Target change in volume per atom: a search across point defects in crystals that contain phosphorus

Which of 11 point defects in crystals that contain phosphorus has a change in volume per atom of -0.611 %, within 0.100 %? To answer this, I calculated the change in volume per atom of one candidate after another with LDA in VASP 6.6.1. For reference, the candidates and their distance to the site's neighbours, known from earlier calculations, are:

```
candidate   crystal structure                      defect  mean distance to neighbours (Å)
Ga6AsP2N3                P31m                    5.56% Zn                             2.16
Al3AsP2                 I-4m2  Ge-doped, cell of 30 atoms                             2.38
AlInSbP                    Pm                    12.5% Ge                             2.49
NaGe3P3                Pmc2_1  Sr-doped, cell of 28 atoms                             3.06
Al2Ga2SbP3                R3m  Te-doped, cell of 32 atoms                             2.65
AlGa4As3P2                R3m  Ge-doped, cell of 30 atoms                             2.38
ZnCdPF                  P-6m2  Se-doped, cell of 32 atoms                             2.53
Ga2InAsP2                P3m1   N-doped, cell of 24 atoms                             2.07
AlGa5AsP5                  Pm                      10% Pb                             2.62
CeOs4P12                 Im-3  As-doped, cell of 34 atoms                             2.40
Al3Ga3Sb5P               P3m1  Zn-doped, cell of 36 atoms                             2.56
```

For point defects in crystals that contain phosphorus, earlier calculations show that the change in volume per atom mostly rises with the distance to the site's neighbours: a larger distance to the site's neighbours usually comes with a larger change in volume per atom. This guided my choice.

Starting with N-doped Ga2InAsP2, I obtain -4.073 %. Because this is too low, I picked Zn-doped Al3Ga3Sb5P next, with a larger distance to the site's neighbours (2.56 Å). The calculation yields -0.589 %. With this result, the crystal meets the target value -0.611 %, and no further candidates were needed.